Which of the crystals of space group P6_3/mmc has the desired minimum direct gap?

The question is which of 12 crystals of space group P6_3/mmc has a minimum direct gap of 5.10 eV, within 0.20 eV. The minimum direct gap was calculated for one candidate at a time, with mBJ in VASP 6.6.1. Before these calculations, the structures were relaxed with a different method, r2SCAN.

Each candidate's mean atomic mass, which was available beforehand, is given below.

| candidate | mean atomic mass (u) |
|---|---|
| LuGaO3 | 58.5 |
| ScGaO3 | 32.5 |
| Si | 28.1 |
| SrHfO3 | 62.8 |
| LuAlO3 | 50.0 |
| K2CO3 | 23.0 |
| YAlO3 | 32.8 |
| YInCd2O5 | 56.5 |
| ScInO3 | 41.6 |
| ScInCd2O5 | 51.6 |
| Na2CO3 | 17.7 |
| ScAlO3 | 24.0 |

The choice of the next candidate is guided by earlier results for crystals of space group P6_3/mmc, in which a higher mean atomic mass mostly coincided with a smaller minimum direct gap.

The calculation for ScAlO3, the first candidate, gives 5.85 eV.

Since the result is above the target, I chose a crystal with a higher mean atomic mass, namely ScGaO3 (32.5 u), which gave 5.24 eV.

That matches the target of 5.10 eV, so this crystal is the one looked for.